The question in this section is which of 8 crystals that contain platinum has a density of states near the Fermi level of 0.391 states/eV per atom, to within 0.030 states/eV per atom. The density of states near the Fermi level was calculated one candidate at a time with PW91 in Elk. Before these calculations, the structures were relaxed using a different method, PBEsol. The following table lists the known mean atomic mass of each candidate.

| candidate | structure | mean atomic mass (u) |
|---|---|---|
| LiPtRhBi | F-43m | 128.5 |
| Cu3Pt | Cu3Au type | 96.4 |
| Ni3Pt | Cu3Au type | 92.8 |
| Fe3Pt | Cu3Au type | 90.7 |
| PtIrSiGe | P4mm | 122.0 |
| Ag3Pt | Cu3Au type | 129.7 |
| PdPtSn2 | P-3m1 | 134.7 |
| HfPt | CsCl type | 186.8 |

Among crystals that contain platinum, previous results show that the density of states near the Fermi level is mostly lower where the mean atomic mass is higher, so the choice was guided by the mean atomic mass. I began with Cu3Pt, which gives 0.431 states/eV per atom. The value is above the target, so the next candidate has a higher mean atomic mass. This is PtIrSiGe (122.0 u), which gives 0.380 states/eV per atom. The result is within the tolerance of the target, which means this is the crystal being looked for. The search took two runs.